Question: which biaxial strain in the (100) plane brings the effective hole mass of CdZnS2 (Ima2) to 0.357 mₑ, within 0.006 mₑ? We use PBE calculations in VASP 6.6.1 to find out. Pick the setting from this list: -4.5, -3, -1.5 and 0 %. Other values cannot be run.

We start at −4.5 %. The result is 0.481 mₑ. The result of the first run, at an end setting, is too high. This leaves settings on one side only. So −3 % is the next choice. It gives 0.380 mₑ.

The last step went the right way, but not far enough. We go further, to 0 %. This gives 0.356 mₑ. This is within the tolerance, so the search ends.

The next table shows every run described above, in order.

<table>
<tr><th>strain (%)</th><th>hole mass (mₑ)</th></tr>
<tr><td>−4.5</td><td>0.481</td></tr>
<tr><td>−3</td><td>0.380</td></tr>
<tr><td>0</td><td>0.356</td></tr>
</table>